We searched for the pressure at which Hf3Nb3Al2C4 (P3m1) had a change in volume per atom of -1.035 %, allowing a deviation of 0.100 %. All runs used PBEsol in VASP 6.6.1. We could only run calculations at 2, 4, 6 and 8 GPa, so we limited the search to these settings.

We began with a run at 4 GPa, which gave -2.028 %. Too low. One run did not tell us the direction, so we made a second one at 8 GPa and got -3.859 %.

The last two runs defined a straight line, which met the target at about 1.8 GPa. We chose 2 GPa as the nearest setting, and it gave -1.039 %. Since this was close enough to the target of -1.035 %, no further runs were needed.